The question is which share of Mg replaced by Cd gives MgZnO2 (Pm) a density of 7.3 g/cm³, to within 0.1 g/cm³. I answered it with MACE-MPA-0 calculations in MACE 0.3.16. Runs are only available at 0, 33.3, 66.7 and 100 %.

I started at 0 % and got 5.1 g/cm³. Since the starting run used an extreme setting and fell short, everything left lies on one side of it. 66.7 % is next and gives 6.5 g/cm³. Right direction, but not far enough, so next is 100 %: 7.3 g/cm³. This is within the tolerance, and the search is done.